The search seeks, among 10 crystals of three elements, one with a band gap of 4.02 eV to within 0.20 eV, calculating each candidate in turn with PBEsol in VASP. The mean atomic mass of each candidate is already known:

```json
[
  {"candidate": "ScAl7N8 (P3m1)", "mean atomic mass (u)": 21.6},
  {"candidate": "Al3InN4 (Pm)", "mean atomic mass (u)": 31.5},
  {"candidate": "ZrPbI6 (C2)", "mean atomic mass (u)": 132.5},
  {"candidate": "Cu2GeCl4 (I4/mmm)", "mean atomic mass (u)": 48.8},
  {"candidate": "BaHF (P4/nmm)", "mean atomic mass (u)": 52.4},
  {"candidate": "Mg7ZnS8 (P1)", "mean atomic mass (u)": 30.7},
  {"candidate": "AlIn7N8 (P3m1)", "mean atomic mass (u)": 58.9},
  {"candidate": "AlGa3P4 (Pmm2)", "mean atomic mass (u)": 45.0},
  {"candidate": "MnIn7Sb8 (F-43m)", "mean atomic mass (u)": 114.5},
  {"candidate": "KB3H8 (Cmcm)", "mean atomic mass (u)": 6.6}
]
```

The choice is guided by earlier results for crystals of three elements, in which the band gap is mostly smaller where the mean atomic mass is higher.

Calculation begins with KB3H8, whose band gap is 5.47 eV. To lower the result, Al3InN4, with a higher mean atomic mass of 31.5 u, is calculated next: 2.08 eV. The last two results, joined by a straight line, point to a mean atomic mass near 17.3 u. Among those left, ScAl7N8 at 21.6 u is closest, and it gives 3.95 eV. This crystal is therefore the one sought, and the search ends.